Target volume per atom for Al6Sb2P3N (P3m1): a search over the pressure

At which pressure does the volume per atom of Al6Sb2P3N (P3m1) come to 21.39 Å³, within 0.07 Å³? I answered this with calculations using r2SCAN in VASP 6.6.1. Only 0, 1.5, 3, 4.5 and 6 GPa can be used as settings.

I started at 4.5 GPa, which gives 20.30 Å³. I found the value to be too low. As pressure lowers the volume per atom, the next setting to try was 3 GPa, and it gave 20.66 Å³. A straight line through the last two runs reaches the target at about 0.0 GPa. The nearest available setting is 0 GPa, which gives 21.43 Å³. This is within the tolerance of the target, so I stopped the search here.

The table below lists all runs described above, in the order in which I carried them out.

<table>
<tr><th>pressure (GPa)</th><th>volume per atom (Å³)</th></tr>
<tr><td>4.5</td><td>20.30</td></tr>
<tr><td>3</td><td>20.66</td></tr>
<tr><td>0</td><td>21.43</td></tr>
</table>